Candidates are calculated one after another until one has an elastic constant C11 of 89.24 GPa, within 4.00 GPa. The pool holds 11 crystals that contain copper. The method is PET-OMAD-S in UPET. The table below lists one value per candidate. That value is the volume per atom, taken from earlier calculations.

```
candidate,structure,volume per atom (Å³)
AlCuS2,I-42d,18.047
TiTaCu2,P-6m2,14.470
CuSbS2,R-3m,18.006
ScCu,CsCl type,16.529
InCuAu,half-Heusler,19.644
CuAgAuSn,P3m1,19.062
BeCu,CsCl type,9.466
CuInS2,P-4m2,20.771
CuAg3Ru4,R-3m,14.286
Cu3Ag3Sn2,P4mm,16.278
Ba2CuIO2,R-3m,27.061
```

This search draws on earlier results for crystals that contain copper. In those, the elastic constant C11 was mostly lower when the volume per atom was larger. The next candidate is chosen accordingly. The first candidate is AlCuS2. Its elastic constant C11 comes out as 113.24 GPa. This is above the target. The next candidate should have a larger volume per atom. The choice is InCuAu (19.644 Å³), which gives 85.53 GPa. The crystal matches the target within the tolerance. No further candidates are needed.